The task is to find, among 10 crystals that contain molybdenum, a crystal whose density is 6.4 g/cm³ to within 0.3 g/cm³. I run PBEsol calculations in Quantum ESPRESSO for one candidate after another.

As a guide, here is the known mean atomic mass of each candidate.

```
candidate            mean atomic mass (u)
Al2Ru3Mo3 (R32)                      80.6
WMo3 (P-1)                          117.9
WMoSi4 (Cmme)                        65.4
Ti2Mo2Si5Ge3 (Amm2)                  53.8
Rb2MoO4 (spinel)                     47.3
Hf2TiMoC4 (C2/m)                     68.6
Ta2MoN3 (P-6)                        83.3
NiMo3 (Cu3Au type)                   86.6
WMo2TeO12 (P4)                       43.5
TiNbMo2 (Heusler)                    83.2
```

I choose the next candidate using a trend from earlier results: in crystals that contain molybdenum, a higher mean atomic mass mostly comes with a higher density.

For WMo2TeO12, the first crystal I calculate, the result is 5.5 g/cm³. The value falls short of the target, so I move to Ti2Mo2Si5Ge3, whose mean atomic mass of 53.8 u is higher. The calculation gives 6.3 g/cm³. With this crystal I have found the one with 6.4 g/cm³, after two runs in all.